The target is a density of 9.10 g/cm³ for Ni3PtSi2Ge2 (P4mm), with an accepted deviation of 0.02 g/cm³. The required biaxial strain in the (001) plane is found from a series of PBE calculations in VASP. No setting other than -3, -2, -1 and 0 % can be used in a run.

The search is started at -1 %, where 8.98 g/cm³ is found. The value obtained so far is too low. Since stretching a crystal usually lowers its density, the next run is made with -3 %, which gives 9.19 g/cm³. A straight line through the last two runs reaches the target at about -2.1 %. The nearest available setting, -2 %, is used next and gives 9.09 g/cm³. With this result inside the tolerance, the search is complete after three runs.